**Finding the biaxial strain in the (111) plane that gives Mo (bcc) its desired Fermi velocity**

Calculations with r2SCAN, performed in VASP 6.6.1, are used to locate the biaxial strain in the (111) plane at which Mo (bcc) has a Fermi velocity of 8.514 ×10⁵ m/s, within 0.010 ×10⁵ m/s. Within this study, a crystal can be computed at -2.25, -1.5, -0.75 and 0 % only.

A first calculation at 0 % yields 8.379 ×10⁵ m/s.

With the extreme setting of the first run giving too low a result, every remaining candidate lay on a single side of it. Of these, −1.5 % was tried next, and the calculation returned 8.482 ×10⁵ m/s.

On a linear estimate from the last two runs, the target lies near −1.97 %. The nearest setting on offer is −2.25 %, with a result of 8.550 ×10⁵ m/s.

The target of 8.514 ×10⁵ m/s lies between the results for −2.25 % and −1.5 %, two settings that sit next to each other, and both fall outside the tolerance. The better of them is −1.5 %, with 8.482 ×10⁵ m/s. Were a setting between them available, linear interpolation indicates it would lie near −1.85 %.

The runs described above are gathered here in a single table, arranged in the order of their execution.

```
strain (%)  mean Fermi velocity (×10⁵ m/s)
0                                    8.379
−1.5                                 8.482
−2.25                                8.550
```